The aim is to find the strain along [001] under uniaxial stress that brings the band gap of HfO2 (P4_2/nmc) to 4.705 eV, within 0.005 eV. We answer this with PBE in VASP. The available settings are limited to -2, -1, 0, +1 and +2 %.

The first run, at 0 %, gives 4.686 eV.

The result lies below the target, so we probe +2 % to see which way the value moves. This run gives 4.705 eV. The search therefore ends after two runs, since the result falls within the tolerance.